# Target transverse speed of sound in crystals of space group Cc: a candidate search

For 11 crystals of space group Cc, the aim is to find one with a transverse speed of sound of 2.42 km/s (tolerance 0.07 km/s). The transverse speed of sound was obtained one candidate at a time, using PBEsol in the unnamed plane-wave code.

Earlier calculations provide volume per atom for all candidates, as summarised below.

```
candidate    volume per atom (Å³)
HfSiN2O                    15.104
HfGe2N4                    11.693
GaCuTeS                    22.145
Ge2SnN4                    12.440
GaCuSeS                    19.796
CdAg2SnTe3S                30.230
In2SeS2                    26.381
MgAg2SnTe3S                29.891
Ga2InAsP2                  22.528
CuGe2As3                   21.820
NaH3SO5                    10.774
```

Among crystals of space group Cc, transverse speed of sound mostly falls as volume per atom rises according to earlier results. This trend was used to pick the next candidate. A first calculation for CdAg2SnTe3S yields 1.52 km/s. The value is too low. A candidate with a smaller volume per atom, GaCuTeS at 22.145 Å³, was calculated next and yields 2.40 km/s. This is therefore the crystal that was being looked for, with the target of 2.42 km/s met within tolerance.